# Ta3NbO10 (Pmm2): biaxial strain in the (100) plane required for a target volume per atom

The volume per atom of Ta3NbO10 (Pmm2) is to be brought to 12.771 Å³ (tolerance 0.030 Å³) by varying the biaxial strain in the (100) plane. Each run uses PBEsol in SIESTA 5.4.2. Settings that can be run are limited to -1, 0, +1 and +2 %.

Initial setting +1 %. Result: 12.566 Å³. Current value: too low. Since stretching a crystal usually gives it more volume, the next setting is +2 %. Result: 12.785 Å³. That meets the target 12.771 Å³ within tolerance. Search stopped after two runs.